A minimum direct gap of 0.864 eV, within 0.100 eV, is sought among 10 crystals of two elements, calculating the candidates one by one with rMS-RPBEl in VASP 6.6.1. For each candidate the volume per atom is known from earlier calculations and appears in the following table.

```
candidate    structure  volume per atom (Å³)
AlN           wurtzite                 10.63
Au2S             Pn-3m                 24.68
SiO2          P4_12_12                 15.82
ZrS2            Pca2_1                 20.47
ZrO2          P4_2/nmc                 11.60
GaN        zinc blende                 11.51
SiSn       zinc blende                 27.67
ZnTe       zinc blende                 29.16
TeO3              R-3c                 12.18
CdTe       zinc blende                 35.80
```

Since earlier results for crystals of two elements mostly pair a larger volume per atom with a smaller minimum direct gap, the search is steered accordingly.

1. The first candidate is AlN, with a minimum direct gap of 4.379 eV.
2. Too high. Moving to a larger volume per atom, the next candidate is SiSn (27.67 Å³), which gives 0.885 eV.

The result meets the target of 0.864 eV within the tolerance, so this is the crystal sought.